## The band gap of crystals that contain carbon and a search for a chosen value

Among 13 crystals that contain carbon, I searched for the one whose band gap is 1.26 eV, with a tolerance of 0.20 eV. I calculated the band gap for each candidate in turn using mBJ in VASP 6.6.1. All structures were taken from an earlier relaxation with r2SCAN.

The table below lists the mean atomic mass of each candidate, which was already known.

```
candidate        mean atomic mass (u)
ZnCO3 (R-3c)                     25.1
Si4SnC5 (R3m)                    29.1
YScC3N6 (Cm)                     23.1
CdCoC2O6 (R-3)                   29.1
Lu2H2C (I-4m2)                   72.8
TiC3O8 (C2)                      17.7
MgCO3 (R-3c)                     16.9
Si22SnC (P1)                     31.2
TiSiC2 (P6_3mc)                  25.0
GeC2O6 (C222)                    21.4
Li4GeCO6 (C2)                    17.4
NiCO3 (R-3c)                     23.7
CdCO3 (Pnma)                     34.5
```

I chose the next candidate based on earlier results for crystals that contain carbon, where a higher mean atomic mass usually comes with a smaller band gap.

I started with CdCO3, which gave 5.55 eV. To bring the result down, I went to Lu2H2C, which has a higher mean atomic mass (72.8 u). Its result was 1.39 eV. This crystal is the one I was looking for, so the search ended there.